### Reaching a target density for Ga4In2SbAs5 (P3m1) by varying the strain along [11-20] under uniaxial stress

Using SIESTA with PBE, we search for the strain along [11-20] under uniaxial stress at which the density of Ga4In2SbAs5 (P3m1) comes to 5.070 g/cm³ within 0.005 g/cm³. The choice is restricted to the settings -2, -1, 0, +1 and +2 %, since runs are possible at these values only.

A first calculation at +2 % yields 5.046 g/cm³.

It is well established that stretching a crystal usually lowers its density. With the current value too low, the sensible next choice is 0 %, and it yields 5.099 g/cm³.

From a linear estimate based on the last two runs, the target lies at about +1.1 %. Running at +1 %, the nearest available setting, yields 5.072 g/cm³.

Since this lies within the tolerance, no further runs are needed.